On the biaxial strain in the (010) plane at which Li4TeO5 (P-1) attains a set band gap

The biaxial strain in the (010) plane is to be found at which Li4TeO5 (P-1) has a band gap of 5.545 eV, within 0.010 eV. Calculations are done with PBE0@PBE in GPAW 26.7.0. Prior to these calculations, all structures had been relaxed with PBEsol. The available settings are limited to -4.5, -3, -1.5 and 0 %.

A first run at 0 % gives 5.402 eV.
The result from the first run, made at one end of the settings, is too low. The search is thus confined to one side, and -1.5 % follows. The value obtained is 5.479 eV.
A straight line through the last two runs reaches the target at about -2.8 %. The nearest available setting, -3 %, gives 5.542 eV.
The target of 5.545 eV is met within the tolerance. The search is complete after three runs.

All runs described above are listed below in the order in which they were made.

```
strain (%)  band gap (eV)
0                   5.402
-1.5                5.479
-3                  5.542
```